### Finding the share of Zr replaced by Hf that gives Zr3TiO8 (I-42m) the wanted density

At what share of Zr replaced by Hf does Zr3TiO8 (I-42m) reach a density of 5.5 g/cm³, within 0.2 g/cm³? To find out, I run calculations with PBE in CP2K 2026.2. For reference, the settings that can be run are 0, 33.3, 66.7 and 100 %. Values in between cannot be computed directly.

Starting at 33.3 %, the calculation gives 6.6 g/cm³. That is higher than wanted. A second run at 100 %, to find the direction, gives 9.0 g/cm³. A straight line through the last two runs reaches the target at about 3 %. The nearest available setting is 0 %, which gives 5.5 g/cm³. This meets the target of 5.5 g/cm³ within the tolerance, which ends the search.